Problem: 11 crystals of space group P6/mmm are candidates for a density of 6.85 g/cm³, within 0.40 g/cm³. We calculate them one by one with r2SCAN in the unnamed code. Each candidate's mean atomic mass is available from the start:

```
candidate  mean atomic mass (u)
Ni2Si                        48
SiSn2                        89
MgB2                         15
BaAu2                       177
ZnS                          49
K                            39
BaAu2H2                     107
Se                           79
Pb                          207
W                           184
Rh                          103
```

Guide: in earlier results for crystals of space group P6/mmm, the density is mostly higher where the mean atomic mass is higher.

We start with Se: 5.44 g/cm³. To bring the value up, we choose a higher mean atomic mass. Rh has 103 u and gives 12.11 g/cm³. Linear estimate from the last two results: a mean atomic mass of about 84 u. The closest remaining candidate is SiSn2, at 89 u. It gives 6.16 g/cm³. Solution. To reach 6.85 g/cm³, the wanted crystal would need a mean atomic mass between 89 u and 103 u, as follows from the results and the search rule. No untried candidate falls in this interval, and the search closes here. The closest value obtained was 6.16 g/cm³, for SiSn2.